On the pressure required for a given minimum direct gap in H11C19 (P2_1/c)

The aim is to find the pressure at which H11C19 (P2_1/c) has a minimum direct gap of 2.40 eV, to within 0.01 eV. Calculations were carried out with DD-r2SCANH in the unnamed code. The geometries were taken from an earlier relaxation performed with r2SCAN+D3(BJ). Runs can be carried out at 0, 0.5, 1 and 2 GPa and at no other settings.

The search begins at 0 GPa, where the result is 2.47 eV.

The value from the first run, taken at an end of the range, was too high. Since the search cannot go further in that direction, it proceeds to 0.5 GPa, where the value is 2.41 eV. The tolerance is satisfied with this run, which concludes the search after two runs.